## Search over strain along [0001] under uniaxial stress for the band gap of Sc2AlGaO6 (P-6m2)

Search over strain along [0001] under uniaxial stress for Sc2AlGaO6 (P-6m2). Target band gap: 3.21 eV ± 0.01 eV. Method PBE, program ABINIT. The crystal structures used here had been relaxed with PBEsol. The available settings are -1.6, -0.8, 0, +0.8 and +1.6 %, and no others can be run.

Starting at -0.8 %: 3.34 eV.

Too high, and the direction is not yet known. Second run at 0 %: 3.30 eV.

The last two runs put the target at about +1.80 % on a straight line. The closest setting, +1.6 %, gives 3.21 eV.

This is within tolerance of the target, so the search ends.

Below is each run from this entry, listed in the order it was made.

```
strain (%)  band gap (eV)
-0.8                 3.34
0                    3.30
1.6                  3.21
```